The aim is the share of Na replaced by Hg at which Na3SI (Pm-3m) has a formation energy of -0.0279 eV/atom, to within 0.0600 eV/atom. Calculations use PBE in VASP. The available settings are 0, 33.3, 66.7 and 100 %. No other setting can be run.

The search begins at 66.7 %, with a result of -0.4389 eV/atom. The value is too low. One run gives no direction, so the next run is at 0 %, giving -1.1523 eV/atom. The step took the result further from the target, so the search turns to 100 %. It gives 0.0129 eV/atom. This is within the tolerance. The search is complete after three runs. Between the runs, interpolation puts exactly -0.0279 eV/atom at about 97.0 %.